Finding the pressure at which YS (rock salt) reaches the wanted Fermi velocity

At which pressure does the Fermi velocity of YS (rock salt) come to 8.916 ×10⁵ m/s, within 0.009 ×10⁵ m/s? We answer this with PBE calculations in CP2K. Runs are possible only at 0, 0.5, 1 and 2 GPa.

We start at 0 GPa and obtain 8.737 ×10⁵ m/s. Since the first run, at an extreme setting, came out too low, settings on only one side are left. Next: 0.5 GPa, giving 8.783 ×10⁵ m/s.

By a straight line through the last two points, the target lies near 1.95 GPa. At 2 GPa, the closest available, the result is 8.919 ×10⁵ m/s. The target, 8.916 ×10⁵ m/s, is met within tolerance. Search complete.